# Dependence of the volume per atom of Cd3Pb2SeS4 (Imm2) on biaxial strain in the (001) plane

Calculations with PET-MAD-S 1.6+D3(BJ) in UPET 0.3.1 are used to find the biaxial strain in the (001) plane at which the volume per atom of Cd3Pb2SeS4 (Imm2) is 29.184 Å³, within 0.020 Å³. Only the settings -0.75, 0, +0.75 and +1.5 % are accessible to the calculations.

At 0 %, the first calculation yields 29.315 Å³. The current value is too high. It is known that stretching a crystal usually gives it more volume. The search therefore moves to -0.75 %, which yields 29.183 Å³. The result is within the tolerance, so the search is complete after two runs. From interpolation between the calculated points, a value of exactly 29.184 Å³ corresponds to about -0.744 %.